Which of 14 crystals that contain sodium has a density of 2.326 g/cm³, within 0.200 g/cm³? Each candidate is calculated in turn. The calculations use MACE-MPA-0 in MACE. The mean atomic mass needs no calculation here. The known values are listed below.

```
candidate             mean atomic mass (u)
Na2HgSiO4 (C222_1)                      42
NaHf2BiO6 (R3)                          68
NaNbO3 (Cmcm)                           33
Na3CuO2 (R-3c)                          27
KNa2Nb3O9 (P3m1)                        34
K3NaCrCl6 (R-3m)                        37
Na3InS2 (Pmmm)                          41
NaMg4As2P (P4/mmm)                      38
Na2Te (P6_3/mmc)                        58
NaLi5MnCl8 (Immm)                       26
NaCa2Ta3O10 (P4/mmm)                    50
Na2Ag2BrCl3 (Pmm2)                      56
NaBi (P4/mmm)                          116
Na2TeO3 (P-3)                           37
```

Among crystals that contain sodium, a higher mean atomic mass mostly goes with a higher density. Earlier results show this. The choice of candidate follows from it.

A first calculation for Na2HgSiO4 gives 4.654 g/cm³. That is too high. The next candidate has a lower mean atomic mass. It is Na3CuO2, with a mean atomic mass of 27 u. It gives 2.997 g/cm³. Too high. The next pick is NaLi5MnCl8, whose mean atomic mass is lower, at 26 u. The result is 2.229 g/cm³. That is the crystal looked for. No further candidates are needed.